The aim is to find, among 13 crystals of space group Amm2, one whose formation energy comes to −1.356 eV/atom, within 0.100 eV/atom. I ran PBEsol in VASP for one candidate at a time. Earlier calculations give the mean nearest-neighbour distance for all candidates. I list them below.

| candidate | mean nearest-neighbour distance (Å) |
|---|---|
| TaMnFe | 2.4509 |
| Al3NiPtMo | 2.5957 |
| Na3TaNb2O9 | 2.0357 |
| ZrSnPb2O6 | 2.1368 |
| SrTaSi2Sn2 | 2.7515 |
| SrCaLi4Nb4O14 | 1.9793 |
| TaCuTe3 | 2.6451 |
| TaCuSe3 | 2.4563 |
| MgV2O6 | 1.7551 |
| ZrTa7Si8 | 2.6479 |
| Cd3PbS4 | 2.5601 |
| ZrTiSi4 | 2.5261 |
| MgCdS2O8 | 1.5879 |

Earlier results show that, among crystals of space group Amm2, a larger mean nearest-neighbour distance mostly goes with a higher formation energy. This guided which candidate I tried next. I calculated Na3TaNb2O9 first. The result was −2.631 eV/atom. The result was below the target, so the next run was TaCuSe3, with its larger mean nearest-neighbour distance of 2.4563 Å. It gave −0.263 eV/atom. Following a straight line through the last two results leads to a mean nearest-neighbour distance of about 2.2622 Å. I ran ZrSnPb2O6, the nearest remaining candidate at 2.1368 Å, and obtained −2.037 eV/atom. Too low. I picked TaMnFe next, with a larger mean nearest-neighbour distance of 2.4509 Å, and obtained −0.280 eV/atom. After four runs, I stopped the search without a match. Judging from the results so far and the rule that guided the search, the wanted crystal should have a mean nearest-neighbour distance between 2.1368 Å and 2.4509 Å, but none of the untried candidates lies in that range. The closest result was that of ZrSnPb2O6, at −2.037 eV/atom.